# Finding the right strain along [0001] under uniaxial stress for a target volume per atom of CuScO2 (R-3m)

At what strain along [0001] under uniaxial stress is the volume per atom of CuScO2 (R-3m) equal to 12.722 Å³, within 0.010 Å³? We settle this with rigid-ion Morse calculations in LAMMPS 22 Jul 2025. Only the settings -1.2, 0, +1.2 and +2.4 % can actually be computed here.

The first run, at +1.2 %, gives 12.796 Å³.

We are too high at the moment. Recall that stretching a crystal usually gives it more volume. Following that, we try -1.2 % next, which gives 12.661 Å³.

Going by a straight line through the two latest runs, the target sits at about -0.1 %. We run at 0 % and obtain 12.723 Å³.

That is within the tolerance, so the search ends here after three runs.